This search examines 14 crystals of two elements for a maximum zone-centre phonon frequency without LO shift of 204.5 cm⁻¹, with a tolerance of 10.0 cm⁻¹. Each candidate is calculated individually with HSEsol, using the unnamed code.

The candidates are listed below together with their mean atomic mass, which is known beforehand.

```
candidate           mean atomic mass (u)
RuMo (Pmma)                         98.5
ZrCo (CsCl type)                    75.1
NiMo (Pmma)                         77.3
NbSi2 (Cmcm)                        49.7
BaSi2 (CdI2 type)                   64.5
CoSi (CsCl type)                    43.5
Fe3Pt (Cu3Au type)                  90.7
V2Al (I4/mmm)                       43.0
AlRu (CsCl type)                    64.0
TiSi2 (Cmcm)                        34.7
VSi2 (Cmcm)                         35.7
NbN (WC type)                       53.5
Ta2Ru (I4/mmm)                     154.3
MoSi2 (Cmcm)                        50.7
```

Among crystals of two elements, a higher mean atomic mass has in earlier results mostly gone with a lower maximum zone-centre phonon frequency without LO shift, and the selection is guided accordingly.

The first calculation, for TiSi2, gives 485.0 cm⁻¹. As the result exceeds the target, the next candidate should have a higher mean atomic mass. Fe3Pt, at 90.7 u, is chosen and yields 262.9 cm⁻¹. Drawing a straight line through the two most recent results, one expects the target at a mean atomic mass of roughly 105.4 u. Among those left, RuMo (98.5 u) is nearest, and its result is 211.3 cm⁻¹. This result matches the target within the tolerance, so the crystal is the one being looked for. The search required three runs.